We seek a crystal with a longitudinal speed of sound of 6.679 km/s, within 0.080 km/s, among 9 crystals that contain yttrium. Each candidate is calculated in turn with PET-OMat-S, using UPET 0.3.1. The volume per atom of every candidate is known from earlier calculations. The following table collects these values.

```
candidate          volume per atom (Å³)
YGaN2 (P-4m2)                    14.953
YNbO4 (Cmmm)                     13.659
Y2Sc5N7 (R-3m)                   12.422
YAlInN3 (P3m1)                   12.066
Na3CaYS4 (P-43m)                 27.531
Y2O3 (P-4m2)                     15.856
YScAlGaN4 (Pm)                   13.553
YSb (zinc blende)                42.087
YO (rock salt)                   13.931
```

For crystals that contain yttrium, the longitudinal speed of sound has mostly decreased as the volume per atom increased in earlier results. The choice of the next candidate follows this pattern.

YGaN2 is calculated first. The result is 5.652 km/s.

The result is below the target. Moving to a smaller volume per atom leads to YAlInN3, whose volume per atom is 12.066 Å³. The calculation gives 6.675 km/s.

This crystal meets the target of 6.679 km/s within the tolerance. Two runs were needed in total.